Which of 8 crystals of space group P4_2/mnm has a Young's modulus of 251 GPa, within 4 GPa? To answer this, CHGNet 0.3.0 calculations are run in the chgnet package on one candidate after another.

The following table collects the mean nearest-neighbour distance of every candidate, taken from earlier calculations.

\begin{tabular}{lr}
\hline
candidate & mean nearest-neighbour distance (Å) \\
\hline
TiO2 & 1.965 \\
Ga2MoO6 & 1.958 \\
Al2MoO6 & 1.923 \\
GeO2 & 1.899 \\
In2MoO6 & 1.994 \\
SnO2 & 2.090 \\
SiO2 & 1.779 \\
HfO2 & 2.097 \\
\hline
\end{tabular}

Earlier results for crystals of space group P4_2/mnm indicate that a larger mean nearest-neighbour distance mostly goes together with a lower Young's modulus. The choice of candidates was based on this. Starting with Al2MoO6, the calculated Young's modulus is 225 GPa. As this is below the target, the next candidate is GeO2, whose mean nearest-neighbour distance of 1.899 Å is smaller. Its calculation yields 252 GPa. This value meets the target within the tolerance, so this crystal is the one being looked for.